The aim is to find the strain along [11-20] under uniaxial stress at which SiC (R-3m) has a maximum zone-centre phonon frequency without LO shift of 872.4 cm⁻¹, within 0.9 cm⁻¹. Each run is a PBE calculation in GPAW 26.7.0. The available settings are -1.6, -0.8, 0, +0.8 and +1.6 %, and runs at any other setting are not possible.

Run 1, at 0 %: 882.6 cm⁻¹. The value is too high, and a single point gives no direction. A second run at +1.6 % gives 872.2 cm⁻¹. This matches the target within tolerance. Two runs in total.